**MgSiN2 (R3m): finding the biaxial strain in the (0001) plane that gives the wanted strain normal to the plane**

We calculate the strain normal to the plane of MgSiN2 (R3m) with PET-OMat-S+D3(BJ) in UPET at several values of the biaxial strain in the (0001) plane, and stop when it reaches 0.5 % within 0.1 %. We restrict the search to -3, -1.5, +1.5 and +3 %, since the setup allows runs at these settings only.

We start at +3 % and get -0.9 %.

The current value is too low, and a crystal that is stretched in a plane usually gets thinner across it. The next run therefore uses -1.5 % and returns 0.5 %. The value is close enough to 0.5 %, so no further runs follow.